The question is which biaxial strain in the (001) plane gives Hf3TiTe8 (P2/m) a volume per atom of 27.0 Å³, with a tolerance of 0.1 Å³. PBE+D3(BJ) calculations in VASP settle it. The choice is limited to -1.5, -0.75, 0, +0.75 and +1.5 %, since calculations are possible at these settings and at no others.

At 0 %, the first calculation gives 27.7 Å³. It is known that stretching a crystal usually gives it more volume. Because the current value is too high, the next run used -0.75 % and obtained 27.3 Å³.

A straight line through the last two runs reaches the target at about -1.31 %. The nearest available setting, -1.5 %, gives 27.0 Å³. Since the result is within the tolerance, the search ends.